Setting the volume per atom of AlRu (CsCl type) by isotropic strain

The question is at which isotropic strain the volume per atom of AlRu (CsCl type) reaches 13.12 Å³, within 0.08 Å³. I answered it with LDA calculations in the unnamed plane-wave code. At the moment the only settings I can compute are -1.5, -1, -0.5, 0, +0.5, +1, +1.5, +2, +2.5 and +3 %.

I started at 0 %. That gives 12.90 Å³.

Right now the value is too low. Since a stretched lattice has more volume per atom, I moved to +2.5 %. The value there is 13.89 Å³.

Drawing a straight line through the last two points puts the target near +0.56 %. The nearest setting I can use is +0.5 %. It gives 13.09 Å³.

That is close enough to the target of 13.12 Å³, and I stopped there.